## Finding a crystal with a chosen band gap among crystals that contain indium

Task: among 12 crystals that contain indium, find one with a band gap of 1.642 eV, within 0.030 eV. I compute one candidate at a time, using HSE06@PBE in GPAW. Structural relaxation was done separately, with r2SCAN+D3(BJ).

Each candidate with its known mean atomic mass:

| candidate | mean atomic mass (u) |
|---|---|
| InTe (P-6m2) | 121.2 |
| GaInS2 (P3m1) | 62.2 |
| InB5P3N3 (Amm2) | 25.3 |
| In4Se3S (C2/m) | 91.0 |
| GaInSeS (R3m) | 73.9 |
| In4Se3S (Cm) | 91.0 |
| In2SeS (P3m1) | 85.2 |
| InBi2SbS6 (Cm) | 84.7 |
| InTe (C2/m) | 121.2 |
| GaIn3S4 (Pm) | 67.8 |
| In8Te3Se3S2 (Pm) | 100.1 |
| GaInTe2 (P3m1) | 109.9 |

Previous results for crystals that contain indium link mean atomic mass and band gap. Those with a higher mean atomic mass mostly have a smaller band gap, and I choose on that basis.

I begin with GaInS2 and get a band gap of 1.833 eV.

That is above the target. Next is GaInSeS, with a higher mean atomic mass of 73.9 u. Result: 1.558 eV.

The last two results, joined by a straight line, point to a mean atomic mass of about 70.3 u. I pick GaIn3S4, at 67.8 u, and get 1.666 eV.

This crystal fits, which ends the search.